The goal is to find, among 16 crystals of two elements, one with an electronic permittivity of 1.92 to within 0.10. We compute the electronic permittivity candidate by candidate, using PBE in VASP.

From earlier calculations we already know the band gap of each candidate:

| candidate | structure | band gap (eV) |
|---|---|---|
| ZnF2 | rutile | 3.5 |
| LiBr | rock salt | 4.9 |
| CaCl2 | Pnnm | 5.4 |
| ZnS | R3m | 2.0 |
| Y2O3 | P6/mmm | 1.9 |
| LuF3 | ReO3 type | 7.2 |
| BN | zinc blende | 4.5 |
| MgCl2 | rutile | 4.5 |
| BaO2 | I4/mmm | 2.3 |
| ZnS | zinc blende | 2.0 |
| CsBr | CsCl type | 4.2 |
| Li3P | P6/mmm | 1.0 |
| GaN | rock salt | 0.4 |
| TiO2 | R32 | 3.5 |
| AgI | zinc blende | 1.3 |
| LiI | NiAs type | 4.2 |

We can lean on earlier results here. For crystals of two elements, a larger band gap mostly comes with a lower electronic permittivity.

The first candidate is ZnF2, and it gives 2.53.

The value is too high. A crystal with a larger band gap is taken next, CsBr (4.2 eV), and gives 2.93.

So CsBr is a step the wrong way, which tells us there's more to this than the band gap. With the result above the target, CaCl2 is calculated next, as its band gap of 5.4 eV is larger. This yields 2.74.

That is too high, so a crystal with a larger band gap comes next: LuF3, with a band gap of 7.2 eV. It gives 1.96.

So this is the crystal we were looking for.